# Tuning the electron affinity of Ga2O3 (C2/m) by thickness of a film with (001) faces

For Ga2O3 (C2/m), which thickness of a film with (001) faces gives an electron affinity of 5.74 eV, within 0.01 eV? Each run is a PBEsol calculation in the unnamed plane-wave code. The set of possible settings is fixed. It consists of 5.6, 11.3, 16.9 and 22.6 Å.

First run: 11.3 Å, giving 5.68 eV. A second run is needed to find the direction, since the value is too low. At 16.9 Å it gives 5.72 eV. The last step went the right way but not far enough. The next run is at 22.6 Å, further on. It gives 5.74 eV. The result is close enough to the target 5.74 eV. No further run is needed.